For LiGa2Pd (Heusler), the task is to find the pressure at which the density comes to 7.635 g/cm³, give or take 0.060 g/cm³. The runs were done with PET-OMat-S in UPET. Since the calculations can only be done at 0, 5, 10 and 15 GPa, the question really comes down to which of these settings gets closest.

The first run, at 5 GPa, gives 7.519 g/cm³. The current result is too low, and pressure raises the density. Putting those two together, the next setting to try was 15 GPa. It gave 8.111 g/cm³.

With the target somewhere between 5 GPa and 15 GPa, the obvious next setting is 10 GPa. The result is 7.836 g/cm³. Between 5 GPa and 10 GPa there is no setting left to try, and neither result is within the tolerance of the target. The target, 7.635 g/cm³, lies between them. The nearest result is that of 5 GPa, 7.519 g/cm³, and a linear interpolation puts the crossing at about 6.8 GPa.